The question is at which strain along [1-100] under uniaxial stress the transverse strain of AlGa2AsP2 (P3m1) reaches −0.271 %, within 0.060 %. Calculations with MACE-MPA-0 in MACE 0.3.16 answer it. Calculations are available only at -2, -1, +1 and +2 %.

The initial run at +2 % yields −0.552 %.

Since a crystal that is stretched in one direction usually shrinks across it and the present value is too low, +1 % is the natural next setting. It yields −0.279 %. This falls within the tolerance, which concludes the search.